**Films with (110) faces screened for a target ionisation energy**

There are 16 films with (110) faces to choose from. The aim is an ionisation energy of 5.42 eV, within 0.20 eV. Candidates are calculated one after the other with HSE06@PBE in GPAW. The geometries were not relaxed with the same method. They had been relaxed with PBEsol in advance.

Each candidate's band gap is available from earlier calculations. These values appear in the table that follows.

```
candidate      crystal structure                     film  band gap (eV)
Cs2RbI3(110)              I4/mmm                    3.8 Å            4.7
CdSe(110)            zinc blende                   10.8 Å            2.0
HgS(110)                       –   10 Å, S at the surface            1.3
Al5In2N7(110)                  –  11 Å, In at the surface            1.4
GaAgTe2(110)               I-42d                    4.4 Å            2.6
Sr2InPO6(110)              Fm-3m                    5.4 Å            3.5
BaO(110)               rock salt                    5.9 Å            2.3
InP(110)             zinc blende                   12.5 Å            1.8
BPC2(110)                 P222_1                    5.7 Å            0.5
AlSb(110)                      –   9 Å, Sb at the surface            1.2
MgSiP2(110)                I-42d                    4.1 Å            2.0
PbTe(110)              rock salt                   18.2 Å            1.1
Be3Te2O(110)                   –   12 Å, O at the surface            1.4
ZrSiO4(110)             I4_1/amd                    7.0 Å            6.2
SnO2(110)                 rutile                    6.7 Å            2.6
Si4PN3O2(110)                  –    9 Å, P at the surface            2.9
```

For films with (110) faces, earlier results indicate that the band gap and the ionisation energy tend to rise together. This informs which candidate to try.

A first calculation, for BPC2(110), gives an ionisation energy of 4.72 eV. Too low. We move to a larger band gap and select AlSb(110), with 1.2 eV. There the value is 5.15 eV. A straight line through the last two results puts the target at a band gap of about 1.6 eV. Of the remaining candidates, InP(110) comes nearest, at 1.8 eV. It gives 5.58 eV. The result matches the target of 5.42 eV. This crystal is the one sought.